The task is to find, among 9 crystals of space group P3m1, one whose density is 4.58 g/cm³ to within 0.10 g/cm³. Each candidate is calculated in turn with r2SCAN+rVV10 in the unnamed code. The following table gives the known mean atomic mass of each candidate.

| candidate | mean atomic mass (u) |
|---|---|
| NbSeS | 68.0 |
| GeBi3SbS7 | 87.1 |
| Si5GeC4 | 26.1 |
| Al4Ga2Sb3N3 | 54.6 |
| NbSi5C6 | 25.4 |
| AlAgS2 | 49.7 |
| GeBi3SbSe7 | 114.5 |
| Ga3Sb2As3N4 | 61.1 |
| GeBi3SbTe7 | 142.9 |

Among crystals of space group P3m1, a higher mean atomic mass mostly goes with a higher density, according to earlier results. This helps us choose the next candidate.

Starting with NbSi5C6, we find a density of 3.86 g/cm³. Since the value is too low, we look for a higher mean atomic mass. AlAgS2, at 49.7 u, gives 4.56 g/cm³. This is the crystal we were looking for, so the search ends after two runs.